Selecting from crystals that contain vanadium by density

Question: which of 13 crystals that contain vanadium has a density of 6.5 g/cm³, within 0.2 g/cm³? The density is calculated one candidate at a time with PBE in the unnamed code. The table lists the mean atomic mass, known beforehand, for each candidate.

```
candidate	mean atomic mass (u)
Sc3V3N8 (P-6)	28.55
VMnB4 (Pmmm)	24.85
V2MnFe (P4/mmm)	53.17
Nb4V2C3 (C2/m)	56.62
Zr2V2SiGe (P4mm)	64.17
V2Mo (cubic Laves)	65.94
HfTi2VSi4 (Pmmm)	54.69
NaCa2V3O10 (P4/mmm)	26.00
TiV4Si3 (I4/mcm)	41.99
VAgO3 (C2/c)	41.36
Nb2VWO8 (C2/m)	45.72
VWO5 (Amm2)	44.97
Nb2V2WMo (C2/m)	94.58
```

Among crystals that contain vanadium, a higher mean atomic mass has mostly gone with a higher density in earlier results. The search uses this to pick candidates.

The search starts at TiV4Si3, which gives a density of 5.2 g/cm³.

Too low, so a crystal with a higher mean atomic mass is next: Nb4V2C3 (mean atomic mass 56.62 u). It gives 7.1 g/cm³.

Linear estimate: target near mean atomic mass 52.00 u. V2MnFe, at 53.17 u, is closest among those left and gives 7.5 g/cm³.

V2MnFe went the wrong way despite its mean atomic mass, so the mean atomic mass alone does not decide. Continuing. To bring the value down, VWO5 is chosen for its lower mean atomic mass (44.97 u). Result: 5.9 g/cm³.

A straight line through the last two results puts the target at a mean atomic mass of about 48.05 u. Nearest remaining: Nb2VWO8 (45.72 u), which gives 6.6 g/cm³.

The result is close enough to 6.5 g/cm³, and the search ends with this crystal.